## A target formation energy among crystals of space group C2/m

We searched 15 crystals of space group C2/m for a formation energy of -1.5527 eV/atom within 0.1000 eV/atom, calculating one candidate at a time with SevenNet-0 in SevenNet 0.13.0. The mean atomic mass is already known for all candidates:

| candidate | mean atomic mass (u) |
|---|---|
| NbCuO3 | 40.9 |
| Ge6SeS5 | 56.3 |
| Co2PtIr | 126.3 |
| HfZn3AlGa2 | 77.3 |
| In2Ni3Bi2 | 117.7 |
| Si3GeO8 | 23.7 |
| ScInCu2O4 | 43.9 |
| Pb6SeS5 | 123.5 |
| AlCu | 45.3 |
| Cr5W2 | 89.7 |
| TaW7 | 183.5 |
| Al5Si | 27.2 |
| In2O3 | 55.5 |
| Ti3SiO8 | 25.0 |
| Zn4Te2SeS | 78.5 |

The choice is guided by earlier results for crystals of space group C2/m: where the mean atomic mass is higher, the formation energy is mostly higher. For Co2PtIr, the first candidate, the result is 0.0115 eV/atom. Above the target, hence In2O3 next, whose mean atomic mass of 55.5 u is lower. Result: -1.5487 eV/atom. That matches -1.5527 eV/atom within tolerance, and this crystal is the one looked for, found after two runs.